## Finding the share of C replaced by B that gives TiTa2NbC4 (Cmmm) a chosen lattice parameter c

Task: find the share of C replaced by B that brings the lattice parameter c of TiTa2NbC4 (Cmmm) to 3.1665 Å. The result may deviate by 0.0010 Å. We compute with r2SCAN in VASP. The search is limited to the settings 0, 6.25, 12.5 and 25 %.

The first run is at 0 %. It gives 3.1396 Å. An extreme setting was tried first. The value there is too low. Only one direction is left open. Setting 12.5 % is run next. It yields 3.1534 Å. A straight line through the last two runs reaches the target at about 24.4 %. The nearest available setting is 25 %. It gives 3.1666 Å. The target of 3.1665 Å is met within the tolerance. The search stops here.